This section searches 12 crystals that contain aluminium for an elastic constant C13 of 26.24 GPa, with a tolerance of 2.00 GPa. The elastic constant C13 is calculated for each candidate in turn, with PBEsol in VASP. Earlier calculations provide the formation energy for all candidates, shown in the table.

| candidate | structure | formation energy (eV/atom) |
|---|---|---|
| Al2GaIn2As5 | R3m | −0.29 |
| Al3Bi2As | P3m1 | −0.02 |
| Al2In3As3P2 | R3m | −0.29 |
| Al3In2As3P2 | R3m | −0.35 |
| Al2GaPN2 | P3m1 | −0.63 |
| Nb2AlN | P6_3/mmc | −0.85 |
| Al2AgAuO4 | P-6m2 | −2.02 |
| AlGa3In2N6 | P31m | −0.54 |
| AlGa2SbAs2 | I-4m2 | −0.26 |
| Al3Cu | R-3m | −0.05 |
| Y3AlO6 | R3 | −3.45 |
| Al2GaBiAs2 | I-4m2 | −0.16 |

Among crystals that contain aluminium, a higher formation energy has mostly gone with a lower elastic constant C13 in earlier results, and the search uses this as a guide.

The first candidate is Al3Cu, with an elastic constant C13 of 85.26 GPa.

Too high, so Al3Bi2As is tried next, with a higher formation energy of −0.02 eV/atom. Its result is 26.96 GPa.

That matches the target of 26.24 GPa, and the search stops with this crystal.